Calculations with PBE+D3(BJ) in VASP 6.6.1 are used to find, among 16 crystals that contain molybdenum, one whose formation energy equals -0.328 eV/atom within 0.060 eV/atom. One candidate is calculated at a time.

Earlier calculations give the following values of mean nearest-neighbour distance for the candidates.

```
candidate          mean nearest-neighbour distance (Å)
VWMo2TeO7 (Cm)                                   2.063
Mo2N (R-3m)                                      2.135
TaMoS4 (Cm)                                      2.421
NbMoS4 (Pmma)                                    2.417
Mo2Sn2Se7S (P3m1)                                2.622
WMoSe3S (P3m1)                                   2.490
NbMo2Se3S3 (P3m1)                                2.464
MoO3 (Ama2)                                      1.754
Mo2TeSe2S (R3m)                                  2.522
ZrW2MoSe8 (P-6m2)                                2.572
NbMoS4 (R3m)                                     2.431
YMoSe3 (P3m1)                                    2.555
TaMoBr2N2 (P-6m2)                                2.363
TiMoSeS3 (P3m1)                                  2.431
Nb2Mo2SeS7 (P3m1)                                2.443
TaWMo2Se3S5 (Pm)                                 2.443
```

Earlier results for crystals that contain molybdenum show that those with a larger mean nearest-neighbour distance mostly have a higher formation energy. This guides the choice of the next candidate.

For TaWMo2Se3S5, the first crystal calculated, the formation energy is -0.887 eV/atom.

This result is too low. A crystal with a larger mean nearest-neighbour distance is therefore next. This is Mo2Sn2Se7S, with a mean nearest-neighbour distance of 2.622 Å. It gives -0.307 eV/atom.

The result is close enough to -0.328 eV/atom, so this is the crystal that was looked for. The search took two runs.